We used VASP with HSE06 to work out which strain along [0001] under uniaxial stress gave TeO3 (R-3c) a band gap of 2.793 eV, allowing 0.010 eV either way. We did not relax the structures in these runs. That had been done beforehand with r2SCAN. Only the settings 0, +1, +2 and +3 % are admissible for the calculations.

Our first try was at 0 %, which came out at 2.867 eV. That first run, at the outermost setting, gave a value that was too high. Nothing lay past it, so we went the other way to +1 %, and the result was 2.792 eV. That landed within the tolerance, which ended the search. Between the runs, an interpolation put exactly 2.793 eV at roughly +0.99 %.